Searching among crystals that contain tellurium for a crystal with a chosen density

Which of 10 crystals that contain tellurium has a density of 4.235 g/cm³, to within 0.200 g/cm³? The density is calculated for one candidate after another with PBE+D3(BJ) in VASP. For all candidates the mean atomic mass is known in advance, as the table shows.

```
candidate      structure  mean atomic mass (u)
AlIn7Te2Se3S3       P3m1                  88.7
ZrHfTeSe3             Pm                 105.7
Al4Te2SeS             Cm                  59.3
MgCdTe2              R3m                  98.0
W2Te3Se            P-3m1                 138.2
Hf4Te3S5              Pm                 104.8
NaGaTeSe           P-6m2                  74.8
HfPdTe2Se2            Pm                 116.3
Sb2Te2Se              Cm                 115.5
YSbTe4             P-6m2                 120.2
```

Among crystals that contain tellurium, a higher mean atomic mass has mostly gone with a higher density in earlier results, and the choice here follows this.

The search begins with AlIn7Te2Se3S3, which gives 5.132 g/cm³. Since the result is above the target, NaGaTeSe is chosen next for its lower mean atomic mass of 74.8 u. Its result is 4.218 g/cm³. Here the result is within the tolerance around the target 4.235 g/cm³, so this is the crystal sought.